The question for Ga2BAs2P (Imm2) is which biaxial strain in the (001) plane gives a mean nearest-neighbour distance of 2.196 Å within 0.001 Å. Runs with r2SCAN+D3(BJ) in GPAW settle it. The setting can take the values 0, +1, +2 and +3 %, and runs at intermediate settings are not possible.

The search begins at 0 %, which gives 2.180 Å. The value so far is too low. Since stretching a crystal usually moves its atoms apart, the next run moves to +2 %. It gives 2.197 Å. That meets the target of 2.196 Å within the tolerance. The search ends after two runs.